Which of the crystals that contain tantalum has the wanted bulk modulus

Which of these 10 crystals that contain tantalum has a bulk modulus of 183 GPa, within 5 GPa? To find out, we calculate the bulk modulus candidate by candidate, with SevenNet-0+D3(BJ) in SevenNet 0.13.0. Before starting, it helps to recall the volume per atom of the candidates, known from earlier calculations:

| candidate | volume per atom (Å³) |
|---|---|
| LaTaSi2O8 (I-4m2) | 11.860 |
| TaNbN2 (Imm2) | 10.798 |
| ScTaGe2O8 (I-4m2) | 11.376 |
| Ba2TaAlO6 (Fm-3m) | 12.834 |
| TaNbAl2O8 (Cm) | 11.972 |
| KTaO3 (R-3) | 15.273 |
| MgZrTa2O8 (Cm) | 12.693 |
| Sr2ScTaO6 (C2/m) | 13.199 |
| TaSbBr8 (P2/m) | 31.408 |
| KTaO3 (cubic perovskite) | 12.889 |

For crystals that contain tantalum, earlier results suggest a simple trend: the volume per atom and the bulk modulus tend to move in opposite directions, so a larger volume per atom mostly means a lower bulk modulus. We let this trend guide the search.

We begin with LaTaSi2O8, which gives 191 GPa. Since the value is too high, the next candidate should have a larger volume per atom. We take MgZrTa2O8, with 12.693 Å³, which gives 97 GPa. The result is below the target. We therefore choose a candidate with a smaller volume per atom, namely TaNbAl2O8 at 11.972 Å³, and obtain 182 GPa. This crystal is the one we were looking for, so the search ends here.